**Screening crystals of space group P3m1 by effective electron mass**

Problem: which of 9 crystals of space group P3m1 has an effective electron mass of 0.22 mₑ, within 0.03 mₑ? The effective electron mass is calculated with RPBE in GPAW, one candidate at a time. The crystal structures were relaxed beforehand with another method, PBE. Given data: the minimum direct gap of every candidate, taken from earlier calculations.

```
candidate	minimum direct gap (eV)
Tl9Sb2AsS9	1.61
Na3BiSbCl9	2.83
MgZn2O3	1.32
Ga3As2P	0.68
Ti3CO8	2.73
Rb3BiSbCl9	2.88
K3BiSbCl9	2.89
Sc3Al3Ga2N8	2.67
Tl3BiSbCl9	2.85
```

For crystals of space group P3m1, earlier results suggest that a larger minimum direct gap mostly comes with a larger effective electron mass. The candidates are picked with this in mind. Candidate one, K3BiSbCl9, has an effective electron mass of 0.94 mₑ. To bring the value down, Tl9Sb2AsS9 is taken next, since its minimum direct gap is smaller (1.61 eV). The result is 0.60 mₑ. The result lies above the target, so Ga3As2P, whose minimum direct gap is smaller at 0.68 eV, is tried. It gives 0.05 mₑ. The result lies below the target, so MgZn2O3, whose minimum direct gap is larger at 1.32 eV, is tried. It gives 0.22 mₑ. The search therefore ends here, after four runs, with the crystal that reaches 0.22 mₑ.